Which of the films with (100) faces that contain tungsten has the wanted surface energy

The task is to find, among 9 films with (100) faces that contain tungsten, one whose surface energy is 2.28 J/m² to within 0.07 J/m². Each candidate is calculated separately with r2SCAN in the unnamed code. The mean nearest-neighbour distance of the candidates, from earlier calculations, is as follows.

```
candidate        crystal structure    film  mean nearest-neighbour distance (Å)
TiWO4(100)                   I-4m2   7.8 Å                                 1.88
W2MoSi4Ge2(100)               Fmm2   9.2 Å                                 2.54
Ti5WC6(100)                   C2/m  12.8 Å                                 2.11
WSiO4(100)                    Cmmm   6.4 Å                                 1.82
Ta4W(100)                     I4/m   3.6 Å                                 2.66
TiWO5(100)                  Pmn2_1   3.8 Å                                 1.77
Pt3W(100)                   I4/mmm   3.9 Å                                 2.59
Ta8W(100)                   I4/mmm  19.6 Å                                 2.78
TaW2Si6(100)                  C2/m   7.9 Å                                 2.54
```

Among films with (100) faces that contain tungsten, a larger mean nearest-neighbour distance mostly goes with a higher surface energy, according to earlier results. We use this to choose the next candidate. Our first choice is Ti5WC6(100), and its surface energy is 1.78 J/m². To bring the value up, we pick a crystal whose mean nearest-neighbour distance is larger: W2MoSi4Ge2(100), at 2.54 Å. The result is 2.15 J/m². From a straight line through the two latest results, we expect the target near a mean nearest-neighbour distance of 2.69 Å. The nearest remaining candidate is Ta4W(100), with 2.66 Å, which gives 3.07 J/m². Too high. A smaller mean nearest-neighbour distance should help, so the next candidate is Pt3W(100), with a mean nearest-neighbour distance of 2.59 Å. It gives 2.23 J/m². Its value matches the target of 2.28 J/m² within the tolerance, and the search stops after four runs.